## Target lattice parameter a for GeO2 (rutile): search over share of Ge replaced by W

For GeO2 (rutile), we look for the share of Ge replaced by W at which the lattice parameter a equals 4.5287 Å to within 0.0200 Å. Each run uses PBEsol in VASP. Calculations can be done at 0, 25, 50, 75 and 100 % only, which sets the resolution of the answer.

At 75 %, the first result is 4.6529 Å. The first value is too high, and one point gives no direction. The run at 100 % returns 4.9660 Å. Reversing direction, the run at 25 % returns 4.4797 Å. Since the target falls between the values at 25 % and 75 %, the next run is at 50 %. The result is 4.5698 Å. Between the neighbouring settings 25 % and 50 %, the result passes 4.5287 Å, but neither setting lands within the tolerance. The best available is 50 %, which gives 4.5698 Å. Interpolating linearly between the two results gives an estimate of about 39 %.